Which of 11 crystals of space group P3m1 has a Young's modulus of 74.2 GPa within 6.0 GPa? Candidates are calculated one at a time with PBEsol in VASP 6.6.1. Known volumes per atom of the candidates, from earlier calculations, are as follows.

| candidate | volume per atom (Å³) |
|---|---|
| YGaInN3 | 12.1 |
| Cd2HgTe2Se | 32.3 |
| MgSnPbSe3 | 25.2 |
| YScInN3 | 12.7 |
| AlGaIn4P6 | 23.6 |
| Al2InAsP2 | 22.8 |
| TiCuAg | 14.9 |
| Al2GaPN2 | 13.6 |
| Cd4Se3S | 27.4 |
| Sc2CS | 19.5 |
| InAg2Au | 18.1 |

For crystals of space group P3m1, earlier results show that those with a larger volume per atom mostly have a lower Young's modulus. The next candidate is chosen on this basis.

Starting with AlGaIn4P6, the calculated Young's modulus is 91.3 GPa.

The result is above the target, so the next candidate has a larger volume per atom: Cd4Se3S, at 27.4 Å³. It gives 41.8 GPa.

A straight line through the last two results places the target at a volume per atom of about 24.9 Å³. Of the remaining candidates, MgSnPbSe3 is nearest, at 25.2 Å³, and gives 74.4 GPa.

This is the crystal sought, and the search ends.